H5C5N3O (P-1): minimum direct gap as a function of pressure

The question is at which pressure the minimum direct gap of H5C5N3O (P-1) reaches 2.143 eV, within 0.020 eV. Calculations with rVV10 in the unnamed plane-wave code answer it. The permitted settings are 0, 2, 4, 6 and 8 GPa. Runs at other settings are not possible.

A first calculation at 6 GPa yields 1.980 eV. This falls short of the target. A second setting is tried to see the trend. At 4 GPa the result is 2.052 eV.

A straight line through the last two runs reaches the target at about 1.5 GPa. The nearest available setting is 2 GPa. It gives 2.148 eV. This lies within the tolerance, and the search ends.

The following table records each run described above, from first to last.

```
pressure (GPa)  minimum direct gap (eV)
6                                 1.980
4                                 2.052
2                                 2.148
```